Goal: find the biaxial strain in the (001) plane at which WMo (Cmme) has a density of 14.78 g/cm³ (±0.03 g/cm³). All runs used EAM in LAMMPS 22 Jul 2025. Runs are only available at -1.6, -0.8, 0, +0.8 and +1.6 %.

First run at +0.8 %, result 14.59 g/cm³. Since stretching a crystal usually lowers its density and the value so far is too low, -0.8 % is the next setting to try. It gives 14.86 g/cm³. The last two runs, joined by a straight line, put the target near -0.33 %. The closest available, 0 %, gives 14.72 g/cm³. The target of 14.78 g/cm³ lies between the results for -0.8 % and 0 %, which are adjacent settings, yet neither is within the tolerance. 0 % comes closest at 14.72 g/cm³. Linear interpolation puts the crossing near -0.34 %.